Here we search among 14 crystals that contain nickel for one with a formation energy of -0.251 eV/atom, within 0.030 eV/atom. Each candidate is calculated in turn with PBEsol in CP2K 2026.2. For each candidate, the mean nearest-neighbour distance is available from previous calculations and is listed below.

```
candidate           mean nearest-neighbour distance (Å)
NiGe (Pnma)                                        2.34
YVNi2Sn2 (R3m)                                     2.50
AlNiW4 (R-3m)                                      2.55
LaNi4Pt (Cmmm)                                     2.52
In3NiAg (P3m1)                                     2.70
NiPt6IrSi8 (Cm)                                    2.39
CoNiRuSi6 (Imm2)                                   2.33
NiAu3Sn4 (Pmma)                                    2.73
ZrNi2Si2 (I4/mmm)                                  2.38
HfVNi2 (P4/mmm)                                    2.53
Ni3PtSi2Ge2 (Amm2)                                 2.40
In3Ni3Sn2 (Pm)                                     2.62
Ni3PtSiGe3 (Pm)                                    2.37
Co2NiRuSi8 (C2/m)                                  2.31
```

Previous results for crystals that contain nickel point to a simple trend, in which those with a larger mean nearest-neighbour distance mostly also have a higher formation energy. The choice of candidates follows this trend. We start with YVNi2Sn2, which gives -0.353 eV/atom. Too low, so we move to a larger mean nearest-neighbour distance and try HfVNi2 (2.53 Å). Its result is -0.251 eV/atom. Its value matches the target of -0.251 eV/atom within the tolerance, so this is the crystal the search was meant to find.